**Finding the biaxial strain in the (0001) plane that gives AlAgS2 (P3m1) a chosen strain normal to the plane**

At which biaxial strain in the (0001) plane does the strain normal to the plane of AlAgS2 (P3m1) reach -1.54 %, within 0.20 %? This section answers the question with r2SCAN calculations in the unnamed plane-wave code. You may choose only among -3, -1.5, +1.5 and +3 %, since no other settings can be run.

As a starting point, we take +1.5 %. The result is -0.80 %. We know that a crystal that is stretched in a plane usually gets thinner across it. With the current value too high, this points to +3 % as the next setting, which gives -1.62 %.

This meets the tolerance, and the search finishes. Between the runs, an interpolation gives about +2.85 % as the point where the value equals -1.54 % exactly.